The question here is at which pressure the lattice parameter a of Ca2PI (R-3m) reaches 4.28 Å, within 0.01 Å. We answer it with PET-OMat-S calculations in UPET. The available settings are limited to 0, 2, 4 and 8 GPa.

At 0 GPa, the first calculation yields 4.31 Å.

Our current value is too high, and pressure usually shortens the lattice parameters. The search therefore moves to 2 GPa, which gives 4.24 Å. The target of 4.28 Å sits between the results for 0 GPa and 2 GPa, two neighbouring settings, but neither comes within the tolerance. The search therefore ends with no setting found. The closer result belongs to 0 GPa at 4.31 Å, and a straight line between the two gives about 0.9 GPa as the point where the target would be met.